The question here is which pressure brings the lattice parameter c of Sr3ZrTi2O9 (P4/mmm) to 11.7508 Å, within 0.0080 Å. I ran rigid-ion Morse in LAMMPS to find it. The available runs cover 0, 2, 4 and 8 GPa and nothing in between.

I start at 0 GPa and get 11.7954 Å. With the value too high, I used what is known from physics: pressure usually shortens the lattice parameters. That pointed me to 2 GPa, and the run gave 11.7523 Å. This lies close enough to the target of 11.7508 Å, and I stopped after two runs.